At which strain along [1-100] under uniaxial stress does the volume per atom of Si4SnC5 (P3m1) reach 11.864 Å³, within 0.010 Å³? Calculations with GFN1-xTB in tblite are used to answer this question. Within this study, a crystal can be computed at 0, +1, +2 and +3 % only.

Starting at 0 % gives a value of 11.660 Å³.
It is well established that stretching a crystal usually gives it more volume. As the current result was too low, the setting +2 % was the sensible next choice, and it returned 11.793 Å³.
Drawing a straight line through the last two points places the target near +3.1 %. The run is made at +3 %, the nearest possible setting, and returns 11.861 Å³.
With this result inside the tolerance, the search is complete after three runs.